# Which of the crystals of space group R3c has the wanted band gap

The task is to find which of 10 crystals of space group R3c has a band gap of 2.2 eV, give or take 0.1 eV. Each candidate is calculated in turn with PBEsol, using FLEUR. The atomic positions and cell shapes come from an earlier relaxation with PBE, a different method from the one used for the values themselves. The following table shows the mean atomic mass of each candidate, a property available before the search begins.

```
candidate  mean atomic mass (u)
MnSnO3                     44.3
LiTaO3                     47.2
MgTiO3                     24.0
AlGaO3                     28.9
HfZnO3                     58.4
GaBiO3                     65.3
AlInO3                     38.0
TaAgS3                     77.0
RuBiO3                     71.6
BiFeO3                     62.6
```

Earlier results for crystals of space group R3c show that those with a higher mean atomic mass mostly have a smaller band gap. This trend guides the choice among the candidates. The first candidate is BiFeO3, whose band gap comes out at 0.0 eV. Too low, so we move to a lower mean atomic mass. The choice is AlInO3, whose mean atomic mass is 38.0 u, and its result is 2.2 eV. That result lies within the tolerance, which makes this crystal the one being sought. The search ends after two runs.